**Finding a given effective hole mass among single layers that contain selenium**

The target is an effective hole mass of 3.0 mₑ, within 0.1 mₑ, among 10 single layers that contain selenium. Each candidate's effective hole mass is calculated in turn with r2SCAN in VASP. These values rest on structures relaxed with r2SCAN+D3(BJ).

Earlier calculations already give the band gap of every candidate. They are listed below.

<table>
<tr><th>candidate</th><th>band gap (eV)</th></tr>
<tr><td>MoSe2</td><td>1.57</td></tr>
<tr><td>WMoTeSe3</td><td>1.43</td></tr>
<tr><td>ZrHfSe2S2</td><td>1.07</td></tr>
<tr><td>GaInTeSe</td><td>2.10</td></tr>
<tr><td>ZrHf2Se2S4</td><td>1.24</td></tr>
<tr><td>ZrSeS</td><td>1.08</td></tr>
<tr><td>Sn2SeS3</td><td>1.45</td></tr>
<tr><td>W2Se3S</td><td>1.74</td></tr>
<tr><td>Mo2TeSe2S</td><td>1.45</td></tr>
<tr><td>Bi2Te2Se</td><td>1.16</td></tr>
</table>

In earlier results for single layers that contain selenium, the effective hole mass was mostly larger where the band gap was larger. I took this as the guide for the search.

ZrSeS comes first. The calculation gives 0.2 mₑ. That is too low, so the next candidate has a larger band gap: W2Se3S, at 1.74 eV. It gives 0.4 mₑ. The result is below the target, so I took GaInTeSe, with a larger band gap of 2.10 eV. It gives 3.0 mₑ. This is the crystal in question. The search is finished after three runs.